We ask which of 12 crystals that contain indium has a band gap of 1.210 eV, within 0.100 eV. We compute the band gap for one candidate at a time with r2SCAN+D4 in the unnamed code. For each candidate, the volume per atom is known from previous calculations. These values are shown below.

| candidate | structure | volume per atom (Å³) |
|---|---|---|
| GaIn3P4 | Pmm2 | 24.040 |
| Al3InN4 | Cm | 11.525 |
| Zn2GaIn3O8 | R-3m | 12.011 |
| AlGa4InSb6 | R3 | 29.549 |
| Al2GaInO6 | R3 | 9.686 |
| InGaZnO4 | Imma | 11.413 |
| Ga3InTe4 | P3m1 | 31.923 |
| In4SbAs3 | P-43m | 29.838 |
| In2AsP | R3m | 26.825 |
| GaIn3BiAs3 | Amm2 | 29.072 |
| Al3In2As3P2 | R3m | 23.772 |
| InAg3 | Cu3Au type | 18.098 |

Among crystals that contain indium, those with a larger volume per atom mostly have a smaller band gap, according to earlier results. The search uses this trend. We compute GaIn3BiAs3 first and obtain 0.000 eV. The value lies below the target, so we move to a smaller volume per atom. GaIn3P4 has 24.040 Å³ and gives 1.240 eV. With this result inside the tolerance, the search identifies this crystal and stops.